We search 11 films that contain aluminium for one with a minimum direct gap of 1.358 eV within 0.200 eV, calculating the minimum direct gap with PBEsol in GPAW 26.7.0 for one candidate at a time.

The table below lists the mean nearest-neighbour distance of each candidate from earlier calculations.

| candidate | crystal structure | film | mean nearest-neighbour distance (Å) |
|---|---|---|---|
| LiAlS2(11-20) | R3m | 5.6 Å | 2.2293 |
| Al4GaSb5(100) | Imm2 | 8.7 Å | 2.6486 |
| AlAs(110) | zinc blende | 18.2 Å | 2.4498 |
| AlIn2As3(100) | I-4m2 | 8.4 Å | 2.5372 |
| AlF3(10-10) | R-3c | 5.7 Å | 1.7074 |
| AlBP2(11-20) | P3m1 | 7.0 Å | 2.0368 |
| AlGa4As5(010) | Cm | 6.0 Å | 2.4548 |
| ZnAlSbTe(11-20) | R3m | 6.5 Å | 2.6123 |
| Al2O3(100) | C2/m | 22.9 Å | 1.7980 |
| AlGa3Sb4(11-20) | P3m1 | 6.5 Å | 2.6359 |
| AlAgTe2(11-20) | P3m1 | 8.8 Å | 2.6259 |

Among films that contain aluminium, a larger mean nearest-neighbour distance mostly goes with a smaller minimum direct gap in earlier results. We use this trend to choose the next candidate. The first candidate, AlGa3Sb4(11-20), gives 0.459 eV. This is too low, so we turn to a crystal with a smaller mean nearest-neighbour distance: AlGa4As5(010), with 2.4548 Å, gives 0.545 eV. The value falls short of the target, and we choose LiAlS2(11-20), whose mean nearest-neighbour distance is smaller at 2.2293 Å. It gives 1.985 eV. This is too high, so we turn to a crystal with a larger mean nearest-neighbour distance: AlAs(110), with 2.4498 Å, gives 1.448 eV. With this result, the search finds the crystal that matches the target of 1.358 eV.